Task: find the strain along [0001] under uniaxial stress that gave WSe2 (P6_3/mmc) a static permittivity of 14.1, to within 0.1. The calculations were done with PBE+D3(BJ) in VASP. The available settings were -4.5, -3, -1.5 and 0 %, and no calculations were made between or beyond them.

The search started with a run at 0 %, which gave 13.3. With the first run at the end of the available range and its result too low, every remaining candidate lay on one side. We took -1.5 % next and obtained 13.7. Treating the last two results as lying on a straight line gave an estimate of about -3.0 %, so the next run was made at -3 %, yielding 14.1. The result was close enough to 14.1, within the tolerance, and the search stopped here.